### Maximum atomic spin moment of La2AlCo2As (P4mm) as a function of biaxial strain in the (001) plane

At which biaxial strain in the (001) plane does the maximum atomic spin moment of La2AlCo2As (P4mm) come to 0.717 μB? The answer is found by calculations with PBE in Quantum ESPRESSO. A deviation of up to 0.007 μB is accepted. Runs are possible only at the following settings: 0, +0.5, +1 and +1.5 %.

Run one uses 0 %. It yields 0.585 μB. With +0.5 %, the second run gives 0.629 μB. It is chosen because the first run, made at the end of the range, gave a value that is too low. Only one side of the range was left to search. A linear estimate from the last two runs puts the target near +1.50 %. The closest setting that can be used is +1.5 %. It gives 0.718 μB. With 0.718 μB, the run at +1.5 % satisfies the target. No further runs are needed. The search used three runs.